The aim is to identify the biaxial strain in the (001) plane for which the volume per atom of Sc3CoC4 (Immm) equals 11.26 Å³ to within 0.03 Å³. This is addressed by calculations with UPET 0.3.1 at the PET-MAD-S 1.6 level. The settings accessible to the calculations are restricted to 0, +1.5, +3 and +4.5 %.

The first calculation, at 0 %, gives 11.01 Å³. Because stretching a crystal usually gives it more volume, and the current value is too low, the search was moved to +3 %. There, 11.46 Å³ was obtained. Assuming a linear dependence between the last two points, the target would be reached at about +1.7 %. At +1.5 %, the nearest setting available, 11.24 Å³ is obtained. This is within the tolerance of the target, 11.26 Å³, and the search was ended after three runs.